The question was at which strain along [11-20] under uniaxial stress the mean nearest-neighbour distance of TaNbC2 (R-3m) came to 2.228 Å, within 0.001 Å. This was answered by PET-OMat-S calculations in UPET. The runs were limited to 0, +1, +2 and +3 %. No other settings were possible.

Run 1 was made at 0 % and gave 2.237 Å. The first run had used a setting at one end of the range, and its result was too high. Only settings on one side were left, so +2 % came next. It gave 2.231 Å.

Fitting a straight line to the last two runs gave about +3.0 %. The closest setting on hand, +3 %, was run next and gave 2.228 Å. The search ended here, since the result was inside the tolerance. Total: three runs.